Target: a mean nearest-neighbour distance of 2.6199 Å for Ti3Au (Pm-3n), within 0.0004 Å. The biaxial strain in the (001) plane is varied in r2SCAN runs with VASP. Calculations can be done at -0.8, 0, +0.8 and +1.6 % and at no other settings.

First run at 0 %: 2.6189 Å. Because stretching a crystal usually moves its atoms apart, a value that is too low points to +0.8 % as the next setting. It gives 2.6199 Å. This meets the target of 2.6199 Å within tolerance, and no further runs are needed.